Tuning the in-plane stress of ZrRu (CsCl type) by biaxial strain in the (001) plane

Calculations with PET-MAD-S 1.6 in UPET were used to determine at which biaxial strain in the (001) plane the in-plane stress of ZrRu (CsCl type) came to -4.6 GPa, within 1.0 GPa. Runs were possible at -3, -1.5, +1.5 and +3 % and at no intermediate or further settings.

A first run was made at -3 % and gave -10.5 GPa. The result up to this point had been too low. As more stretching needs more tensile stress, -1.5 % lay on the side that should correct this, and it gave -4.7 GPa. Since this fell within the tolerance, the search stopped after two runs.